Runs with PBE in VASP 6.6.1 are used to find the biaxial strain in the (001) plane at which the Fermi velocity of Ta (bcc) equals 5.896 ×10⁵ m/s within 0.003 ×10⁵ m/s. Calculations are available only at the following settings: -1, -0.5, 0, +0.5 and +1 %.

At 0 %, the result is 5.868 ×10⁵ m/s.
Since the result is too low and one run cannot tell the direction, a second run follows at −0.5 %. It gives 5.891 ×10⁵ m/s.
The last step did not go far enough. At −1 % the result is 5.898 ×10⁵ m/s.
The result is close enough to the target of 5.896 ×10⁵ m/s, and the search stops here.
The runs, interpolated, give about −0.857 % as the setting for exactly 5.896 ×10⁵ m/s.